# Finding a crystal with a target shear modulus among crystals with the cubic perovskite structure

This section identifies a crystal among 13 crystals with the cubic perovskite structure whose shear modulus equals 112.00 GPa within 4.00 GPa. Each candidate is calculated in turn with SevenNet-l3i5 in SevenNet 0.13.0.

Earlier calculations give the following values of formation energy for the candidates.

```
candidate  formation energy (eV/atom)
YAlO3                          -3.193
CsHgF3                         -2.040
ScAlO3                         -2.833
LaAlO3                         -3.308
LaFeS3                         -1.034
LaAuO3                         -1.392
SrZrO3                         -3.190
TiGeO3                         -1.935
BaSnO3                         -2.184
ZrGeO3                         -1.926
LiPbBr3                        -0.927
PbTiO3                         -2.286
KPbBr3                         -1.293
```

The choice of candidates follows a trend seen in earlier results for crystals with the cubic perovskite structure. In these, a higher formation energy usually comes with a lower shear modulus. We start with PbTiO3 and obtain a shear modulus of 86.59 GPa. Since the result is too low, the next candidate has a lower formation energy. ScAlO3 (-2.833 eV/atom) gives 111.62 GPa. The crystal thus meets the target of 112.00 GPa, and no further candidate is needed.